Runs with r2SCAN+rVV10 in VASP are used to pin down the strain along [1-100] under uniaxial stress at which the mean nearest-neighbour distance of BN (P6_3/mmc) equals 1.455 Å, to within 0.001 Å. We can run at 0, +1.2, +2.4 and +3.6 % and at no other settings.

Starting at 0 %, the result is 1.445 Å.

+1.2 % was chosen next because stretching a crystal usually moves its atoms apart and the last value was too low. It comes out at 1.448 Å.

A straight line through the last two runs reaches the target at about +4.0 %. The nearest setting available is +3.6 %, which gives 1.455 Å.

Inside the tolerance, so no further runs are needed. Three runs in all.